The aim here is to find the biaxial strain in the (0001) plane at which the density of SnSeS (P3m1) reaches 5.320 g/cm³ within 0.010 g/cm³, using PBE+D3(BJ) calculations in VASP. Runs are available at -1.6, -0.8, 0, +0.8 and +1.6 % and at no other settings, which means the setting in question can only be one of these.

The first run, at +1.6 %, gives 5.177 g/cm³. It is known that stretching a crystal usually lowers its density. With the current value too low, this pointed the search toward +0.8 %, and the run there gave 5.221 g/cm³. A straight line through the last two runs reaches the target at about -1.00 %, so the nearest available setting, -0.8 %, is taken next and gives 5.320 g/cm³. Since the value is within the tolerance, the search ends at this run, having used three runs in total.

Taken together, the runs described above are summarized below in the order of their execution.

```
strain (%)  density (g/cm³)
1.6                   5.177
0.8                   5.221
-0.8                  5.320
```